## Search over strain along [100] under uniaxial stress for a chosen density of YGa2InO6 (Cm)

Which strain along [100] under uniaxial stress brings the density of YGa2InO6 (Cm) to 6.00 g/cm³, give or take 0.01 g/cm³? The answer comes from PET-OMAD-S calculations in UPET. At present, the runs are limited to -2.4, -1.2, 0, +1.2 and +2.4 %.

The first run, at −2.4 %, gives 6.04 g/cm³. It is known that stretching a crystal usually lowers its density. With the current value too high, the next setting is 0 %, and it gives 5.96 g/cm³. By a linear estimate from the last two runs, the target lies at about −1.2 %. Running at −1.2 %, the nearest available setting, gives 6.00 g/cm³. That result is close enough to 6.00 g/cm³, and the search stops after three runs.